### Bulk modulus across crystals of space group Pm and the search for a target value

The task is to pick out, from 9 crystals of space group Pm, a crystal whose bulk modulus is 30.0 GPa within 2.0 GPa. Each candidate is calculated in turn with PET-MAD-S 1.6+D3(BJ), using UPET.

Here is the mean nearest-neighbour distance of each candidate, as known from earlier calculations:

| candidate | mean nearest-neighbour distance (Å) |
|---|---|
| Y2AlGa3In2N8 | 2.00 |
| Sc2InBiTe6 | 2.90 |
| In8Te2Se3S3 | 2.61 |
| In4Te2SeS | 2.70 |
| ZrTiS6 | 2.29 |
| In3SbAsP | 2.61 |
| ZrHf3Te3Se5 | 2.72 |
| Ga6SbAsP4 | 2.37 |
| Al3GaInAs5 | 2.46 |

The choice was guided by earlier results for crystals of space group Pm, where those with a larger mean nearest-neighbour distance mostly had a lower bulk modulus. First came Al3GaInAs5. Its bulk modulus came out at 66.5 GPa. That is too high, so the next candidate has a larger mean nearest-neighbour distance: ZrHf3Te3Se5, with 2.72 Å. It gave 30.1 GPa. That matches the target of 30.0 GPa within the tolerance, so this is the crystal I was looking for. It took two runs to find it.